The search looks for the pressure that brings the Fermi velocity of YS (rock salt) to 9.21 ×10⁵ m/s within 0.01 ×10⁵ m/s, using PBEsol calculations in GPAW. The available settings are 0, 0.5, 1 and 2 GPa. Runs at other settings are not possible.

A first run at 0 GPa yields 9.03 ×10⁵ m/s. The first run used an end of the available range and gave a value below the target. Only settings on one side remain, so 1 GPa is run next. It gives 9.12 ×10⁵ m/s. A straight line through the last two runs reaches the target at about 2.00 GPa. The nearest available setting, 2 GPa, gives 9.20 ×10⁵ m/s. The result lies within the tolerance of the target, and the search stops after three runs.